# Screening of crystals that contain lutetium for a wanted basal-plane product of resistivity and mean free path

To identify which of 10 crystals that contain lutetium reaches a basal-plane product of resistivity and mean free path of 9.8 ×10⁻¹⁶ Ω m², within 0.5 ×10⁻¹⁶ Ω m², the candidates are calculated in turn with r2SCAN in the unnamed plane-wave code.

The candidates are listed below together with their volume per atom, taken from earlier calculations.

```
candidate,structure,volume per atom (Å³)
Lu2Y2O,P4/mmm,23.435
LuAu2,I4/mmm,19.798
Lu3Sb2S,P-3m1,24.979
LuZrN2,R-3m,12.540
Lu3N2,R-3m,16.537
LuNi2B2C,I4/mmm,10.399
LuB2,P6/mmm,11.111
LuRu2Si2,I4/mmm,16.116
LuAuSn,P6_3mc,22.682
LuCu2Si2,I4/mmm,15.024
```

For crystals that contain lutetium, a larger volume per atom has mostly been found together with a larger basal-plane product of resistivity and mean free path. The next candidate is chosen on this basis.

LuCu2Si2 is calculated first and yields 18.3 ×10⁻¹⁶ Ω m². This is too high, so a crystal with a smaller volume per atom is taken next: LuZrN2, with 12.540 Å³. It gives 11.2 ×10⁻¹⁶ Ω m². The last two results, joined by a straight line, suggest a volume per atom of about 12.050 Å³. Among those left, LuB2 (11.111 Å³) is closest, and it gives 10.3 ×10⁻¹⁶ Ω m². The crystal sought is thus found after three runs.